LDA calculations in GPAW 26.7.0, one candidate at a time, are used to find which of 11 sheets that contain sulfur reaches an electron affinity of 5.36 eV within 0.04 eV. The underlying crystal structures were obtained by relaxation with r2SCAN+D3(BJ).

Each candidate's band gap, taken from earlier calculations, is listed in the table.

| candidate | form | band gap (eV) |
|---|---|---|
| BiSbS2I2 | 2 layers | 1.49 |
| PtSnSe2S2 | 2 layers | 1.04 |
| WS3 | single layer | 1.22 |
| Sn3Se4S2 | 2 layers | 0.70 |
| Hf3Se5S | 2 layers | 0.54 |
| HfS2 | 2 layers | 1.08 |
| ZrHf2Se4S2 | 2 layers | 0.58 |
| WMo3S8 | single layer | 1.68 |
| SrBiS2F | single layer | 0.74 |
| HfTiS4 | 2 layers | 0.38 |
| Pt2SnSe4S2 | single layer | 1.61 |

Among sheets that contain sulfur, a larger band gap has mostly gone with a smaller electron affinity in earlier results, and this guides the search.

First, Pt2SnSe4S2 is calculated: 4.56 eV.

The result falls short of the target. Next is PtSnSe2S2, with a smaller band gap of 1.04 eV, which yields 5.02 eV.

The linear estimate is a band gap of about 0.62 eV. ZrHf2Se4S2, whose band gap is 0.58 eV, comes nearest and gives 5.35 eV.

This crystal fulfils the requirement, and the search is complete after three runs.